We search among 12 films with (0001) faces for one with a surface energy of 1.467 J/m² within 0.100 J/m², computing one candidate after the other with PBE in VASP 6.6.1.

Earlier calculations supply the mean nearest-neighbour distance for all candidates. We list them in the table below.

```
candidate,crystal structure,film,mean nearest-neighbour distance (Å)
Rb3Bi(0001),P6_3/mmc,17.4 Å,3.827
B6P(0001),R-3m,7.9 Å,1.730
NiRe3(0001),P6_3/mmc,6.6 Å,2.626
In3Ni2(0001),P-3m1,16.1 Å,2.669
Al3Cu2(0001),P-3m1,5.1 Å,2.506
HfPd3(0001),P6_3/mmc,20.9 Å,2.767
AlN(0001),P6_3/mmc,10.5 Å,1.913
CaMg2Sb2(0001),P-3m1,7.6 Å,2.885
Pb(0001),hcp,17.9 Å,3.470
SiO2(0001),P3_121,5.5 Å,1.582
Sc3Cd(0001),P6_3/mmc,13.0 Å,3.139
Sn3N4(0001),P6_3/m,6.9 Å,2.016
```

Among films with (0001) faces, a larger mean nearest-neighbour distance mostly goes with a lower surface energy, according to earlier results. This guides our choice of candidates. SiO2(0001) comes first. Its surface energy is 2.210 J/m². We need a larger mean nearest-neighbour distance and take Sn3N4(0001), with 2.016 Å. It returns 1.478 J/m². The result satisfies the target 1.467 J/m², so the search ends here. It takes two runs.